The question taken up next concerns TaMoSe2S2 (P3m1): which biaxial strain in the (0001) plane gives it a density of 7.4 g/cm³, to within 0.1 g/cm³? It is settled by calculations with PBE+D3(BJ) in VASP. Calculations are available at -1.5, 0, +1.5 and +3 % and at no other settings.

A first calculation is made at +1.5 % and returns 7.0 g/cm³.

With the current result too low, the next step follows from the fact that stretching a crystal usually lowers its density. That step is -1.5 %, and its value is 7.4 g/cm³.

This lies within the tolerance of the target, and the search ends after two runs.